# Finding the biaxial strain in the (110) plane at which GaInAsP (P-4m2) reaches a chosen minimum direct gap

The task is to find the biaxial strain in the (110) plane at which GaInAsP (P-4m2) has a minimum direct gap of 0.26 eV, allowing a deviation of 0.01 eV. To do so, we perform calculations with PBE in the unnamed plane-wave code. In the present case, a calculation can be run at -3.6, -2.4, -1.2 and 0 % only.

We begin at 0 % and obtain 0.19 eV.

With the first run at an end of the range and its result too low, the remaining candidates lie on one side. -2.4 % is run next and gives 0.26 eV. The result meets the target of 0.26 eV within the tolerance, and no further runs are needed.